The question was which of 12 films with (11-20) faces that contain nitrogen had a density of states near the Fermi level of 0.37 states/eV per atom, within 0.01 states/eV per atom. It was answered by PBE calculations in CP2K, one candidate after another. Before the search, the mean nearest-neighbour distance of each candidate was already known from earlier calculations:

| candidate | crystal structure | film | mean nearest-neighbour distance (Å) |
|---|---|---|---|
| ScNb2N3(11-20) | – | 9 Å, Sc at the surface | 2.1555 |
| TiMoN2(11-20) | P-6m2 | 4.3 Å | 1.9806 |
| Ta10C3S5N2(11-20) | – | 8 Å, N at the surface | 2.2246 |
| NbVN2(11-20) | P3m1 | 9.3 Å | 1.9043 |
| Sr4Ca6N5(11-20) | – | 9 Å, Sr at the surface | 2.3486 |
| TaN(11-20) | – | 9 Å, Ta at the surface | 2.1547 |
| Ca2N(11-20) | R-3m | 5.4 Å | 2.2662 |
| ZrNb2N3(11-20) | – | 9 Å, Zr at the surface | 2.1846 |
| Ta2WN3(11-20) | – | 9 Å, W at the surface | 2.1434 |
| NbN(11-20) | WC type | 8.8 Å | 2.1687 |
| Nb2N(11-20) | P-31m | 5.2 Å | 2.0891 |
| WN(11-20) | WC type | 4.3 Å | 2.1026 |

Earlier results for films with (11-20) faces that contain nitrogen showed that those with a larger mean nearest-neighbour distance mostly had a lower density of states near the Fermi level. This guided the choice of candidates.

1. ZrNb2N3(11-20) was taken as the first candidate. Its density of states near the Fermi level was 0.53 states/eV per atom.
2. The value exceeded the target, so the search moved to a larger mean nearest-neighbour distance, taking Sr4Ca6N5(11-20) (2.3486 Å). It gave 0.37 states/eV per atom.

With this, the crystal matching 0.37 states/eV per atom had been found, after two runs.